**Finding a target band gap among crystals that contain selenium**

The goal is a band gap of 0.842 eV, with a tolerance of 0.050 eV. We go through 10 crystals that contain selenium one at a time and calculate the band gap with PBE+D3 in VASP. A relaxation with r2SCAN+D3(BJ) precedes these calculations and supplies the crystal structures. The table below lists the known mean atomic mass for every candidate.

```
candidate           mean atomic mass (u)
Ga4SeS3 (Cm)                       56.76
LiH3Se3C (Pna2_1)                  32.36
In3Se2S (Cm)                       89.08
Ga2TeSe (P6_3mc)                   86.50
SnSeS (Cm)                         76.58
Ga2TeSe (P3m1)                     86.50
BiSbTe2Se (P2_1/m)                132.98
NaGaTeSe (P6_3mc)                  74.82
GaSe (R3m)                         74.35
GaInTeSe (P6_3mc)                  97.78
```

The search draws on earlier results for crystals that contain selenium, which show that a higher mean atomic mass mostly comes with a smaller band gap.

The search begins with GaSe. Its band gap comes out at 0.947 eV. The result lies above the target. We move to a higher mean atomic mass and take SnSeS (76.58 u), which yields 0.830 eV. This crystal is the one the search looks for, so the search ends here.